For 11 crystals of two elements, the minimum direct gap is computed candidate by candidate with PBE+D3 in Quantum ESPRESSO 7.5 until one reaches 0.841 eV within 0.090 eV. Geometries were taken from a preceding PBE+D3(BJ) relaxation.

Prior values of mean atomic mass for every candidate are given in the table below.

| candidate | structure | mean atomic mass (u) |
|---|---|---|
| AuBr | I4_1/amd | 138.4 |
| InTe | P-6m2 | 121.2 |
| InS | P-6m2 | 73.4 |
| Bi2Se3 | R-3m | 131.0 |
| CdCl2 | fluorite | 61.1 |
| GaSe | P-6m2 | 74.3 |
| CdCl2 | R-3m | 61.1 |
| Sb2S3 | C2/m | 67.9 |
| Sb2S3 | R-3m | 67.9 |
| InSe | P-6m2 | 96.9 |
| InTe | R3m | 121.2 |

For crystals of two elements, a smaller minimum direct gap is mostly found together with a higher mean atomic mass, according to earlier results. Candidates are chosen accordingly.

The first candidate, Bi2Se3, gives a minimum direct gap of 0.158 eV. The last value lies below the target. Moving to a lower mean atomic mass, InTe (P-6m2) (121.2 u) is calculated, and 0.198 eV is obtained. The value falls short of the target. InSe, whose mean atomic mass is lower at 96.9 u, is calculated next. It gives 0.280 eV. The result is too low. Next is a crystal with a lower mean atomic mass: GaSe, with 74.3 u. It gives 0.784 eV. This crystal meets the criterion. The search ends after four runs.